Matching a target band gap within crystals that contain antimony

Task: among 9 crystals that contain antimony, find one with a band gap of 2.565 eV, within 0.080 eV. I compute one candidate at a time, using GLLB-SC in GPAW. All structures had been relaxed with r2SCAN first. The mean atomic mass is known in advance for all candidates:

| candidate | mean atomic mass (u) |
|---|---|
| Ba2BiSbO6 (Fm-3m) | 70.14 |
| Sr2AuSb (Heusler) | 123.49 |
| Al3GaSb4 (P-43m) | 79.71 |
| ZnSiSb2 (I-42d) | 84.25 |
| K3Sb (Fm-3m) | 59.76 |
| B6Sb (R-3m) | 26.66 |
| Ca2AuSb (Heusler) | 99.72 |
| K2AgSbCl6 (Fm-3m) | 52.05 |
| BSb (zinc blende) | 66.28 |

Previous results for crystals that contain antimony link mean atomic mass and band gap. Those with a higher mean atomic mass mostly have a smaller band gap, and I choose on that basis.

I start with Al3GaSb4. Its band gap comes out at 0.862 eV.

Too low a result was obtained, and the next candidate, B6Sb, was picked for its lower mean atomic mass of 26.66 u. Its result is 2.917 eV.

That is above the target. Next is K2AgSbCl6, with a higher mean atomic mass of 52.05 u. Result: 2.303 eV.

I found no match. From the results so far and the rule behind the search, the crystal I want should have a mean atomic mass between 26.66 u and 52.05 u, but none of the untried candidates falls in that range. The closest was K2AgSbCl6, at 2.303 eV.